One candidate at a time, r2SCAN calculations in VASP give the band gap of 11 crystals that contain yttrium, until one reaches 3.4 eV within 0.1 eV.

Values of the mean nearest-neighbour distance, known from earlier calculations, are available for every candidate:

| candidate | mean nearest-neighbour distance (Å) |
|---|---|
| YNi3 (R-3m) | 2.53 |
| Y2Sc5InN8 (Pm) | 2.28 |
| YTlSe2 (I4/mcm) | 2.94 |
| Y4Zr3HfO14 (R-3m) | 2.13 |
| Y2MgP2Br2 (R3m) | 2.62 |
| YPt2 (cubic Laves) | 2.86 |
| LuYGe2O7 (C2) | 1.84 |
| Y6Sc4GaInN12 (C2/m) | 2.27 |
| YGa5N6 (P-3m1) | 2.16 |
| YAl (CsCl type) | 3.12 |
| La3Y3Nb2O14 (Pm) | 2.11 |

Among crystals that contain yttrium, a larger mean nearest-neighbour distance mostly goes with a smaller band gap, according to earlier results. This guides the choice of candidates.

The first run, for LuYGe2O7, yields a band gap of 4.5 eV. With the value too high, Y4Zr3HfO14 follows, with a larger mean nearest-neighbour distance of 2.13 Å. It yields 3.5 eV. With this value inside the tolerance, the crystal is the one sought, and the workflow finishes after two runs.